Finding the share of Pd replaced by Cd that gives MgPd3 (I4/mmm) a chosen lattice parameter c

Problem: find the share of Pd replaced by Cd for which the calculated lattice parameter c of MgPd3 (I4/mmm) lies within 0.0800 Å of 14.1210 Å. Method: r2SCAN, in VASP 6.6.1. Only the following settings are available for runs: 0, 4.17, 8.33 and 16.67 %.

Starting at 4.17 %, we find 15.5683 Å. The value is above the target. With only one run we do not yet know the direction, so we try 8.33 % and obtain 15.0920 Å. A straight line through the last two runs reaches the target at about 16.8 %. The nearest available setting is 16.67 %, which gives 14.0983 Å. That is within the tolerance, and the search is complete.